Screening crystals of space group Pmm2 that contain nitrogen by minimum direct gap

There are 9 candidates, all crystals of space group Pmm2 that contain nitrogen. The goal is a minimum direct gap of 2.3 eV, with a tolerance of 0.1 eV. Calculations use HSE06@PBE in GPAW, one crystal at a time. Before these calculations, each structure was relaxed with rev-vdW-DF2.

Each candidate's mean atomic mass is listed below. No calculation is needed for it.

```
candidate     mean atomic mass (u)
AlB3N4                       14.43
In3B5N8                      31.91
Y2GaBN4                      39.30
AlB3As2N2                    29.66
AlB3P2N2                     18.67
GaB3PN3                      21.89
GaB3As2N2                    35.00
GaB3P2N2                     24.01
SiH5CBrN2Cl2                 18.66
```

The choice is guided by earlier results for crystals of space group Pmm2 that contain nitrogen. There, a higher mean atomic mass usually means a smaller minimum direct gap. The opening candidate, GaB3As2N2, yields 1.1 eV. The result falls short of the target. So the search moves to a lower mean atomic mass, picking GaB3PN3 (21.89 u). The result is 2.6 eV. The linear estimate calls for a mean atomic mass near 24.51 u. The closest remaining candidate is GaB3P2N2, with 24.01 u. The result is 1.4 eV. The search ends without a match. Based on the results so far and the rule that guided the search, the wanted crystal should have a mean atomic mass between 21.89 u and 24.01 u. No untried candidate falls in that range. The closest result was that of GaB3PN3, at 2.6 eV.